## Which of the crystals of space group P6/mmm has the wanted elastic constant C12

There are 13 crystals of space group P6/mmm to choose from. We want one with an elastic constant C12 of 64.0 GPa, give or take 5.0 GPa. We calculate one candidate at a time with PET-OMat-S in UPET.

The table below lists the mean nearest-neighbour distance of each candidate. These values come from earlier calculations.

| candidate | mean nearest-neighbour distance (Å) |
|---|---|
| NbB2 | 2.0179 |
| Al2Mo | 2.5999 |
| LaFe3Sn2 | 2.7603 |
| LaTiPb4 | 3.2172 |
| TiFe6Si6 | 2.3990 |
| TaB2 | 2.0094 |
| IrSn | 2.7634 |
| NaIn2 | 3.1528 |
| Co6MoSi6 | 2.3581 |
| Li2Zn | 2.6017 |
| Hf4Tl3 | 2.9137 |
| PrRu3C2 | 2.2959 |
| VB2 | 1.9201 |

The choice was guided by earlier results for crystals of space group P6/mmm. In that group, those with a larger mean nearest-neighbour distance mostly have a lower elastic constant C12. First we calculate NaIn2. It gives 18.0 GPa. This is too low. So we pick a crystal with a smaller mean nearest-neighbour distance: LaFe3Sn2, with 2.7603 Å. It gives 59.8 GPa. LaFe3Sn2 gives 59.8 GPa, which is close enough to 64.0 GPa. The search is finished after two runs.